The aim is to find the strain along [001] under uniaxial stress at which Ba3HfTi2O9 (Amm2) has a mean nearest-neighbour distance of 2.124 Å within 0.001 Å, using PBE calculations in VASP 6.6.1. Runs are available only at -1, 0, +1 and +2 %.

The first run, at 0 %, gives 2.140 Å.
Since the result lies above the target and the direction of change is not yet known, a second run follows at +1 %: 2.133 Å.
The last two results, joined by a straight line, point to about +2.3 %. We run the nearest available setting, +2 %, and obtain 2.124 Å.
The result matches the target of 2.124 Å within the tolerance, so the search stops after three runs.

The following table gives every run in the sequence in which it was carried out.

```
strain (%),mean nearest-neighbour distance (Å)
0,2.140
1,2.133
2,2.124
```